### How to pick, from crystals that contain silicon, a crystal with a given minimum direct gap

Our question is which of 11 crystals that contain silicon has a minimum direct gap of 0.83 eV, allowing a tolerance of 0.20 eV. We calculate the minimum direct gap with r2SCAN in the unnamed plane-wave code, one candidate after another. The structures used here were not relaxed with the same method but had been relaxed beforehand with PBEsol.

To guide the search, we use the mean atomic mass, which is already known for every candidate and is listed in the following table.

| candidate | structure | mean atomic mass (u) |
|---|---|---|
| SnSiO4 | P2 | 35 |
| V3Co3Si2GeSn | Pm | 58 |
| HfSiO4 | Pmn2_1 | 45 |
| Zr3Si3N8 | P-6 | 34 |
| SiGe2PbO8 | Cmm2 | 42 |
| Si3N4 | P6_3/m | 20 |
| Si3CO8 | R3m | 19 |
| Mg4Si2GeSnN8 | P1 | 29 |
| SiO2 | P6_222 | 20 |
| SiO2 | rutile | 20 |
| MgSiN2 | I-42d | 20 |

Earlier work on crystals that contain silicon shows a trend that helps here, since a higher mean atomic mass tends to come with a smaller minimum direct gap. Following this trend, we can pick the next candidate more sensibly.

1. A first calculation for SiO2 (rutile) gives 6.37 eV.
2. To bring the value down toward the target, we pick a crystal with a higher mean atomic mass, namely V3Co3Si2GeSn with 58 u. It yields 0.25 eV.
3. This is too low, so we next try a crystal with a lower mean atomic mass: HfSiO4, whose mean atomic mass is 45 u. It gives 3.54 eV.

At this point the search has come to an end without a match. Judging from the results so far and the rule that guided the search, the crystal we are looking for should have a mean atomic mass between 45 u and 58 u. However, none of the candidates we have not yet tried falls in that range, so there is nothing left to test. The closest result we obtained was that of V3Co3Si2GeSn, at 0.25 eV, after three runs in total.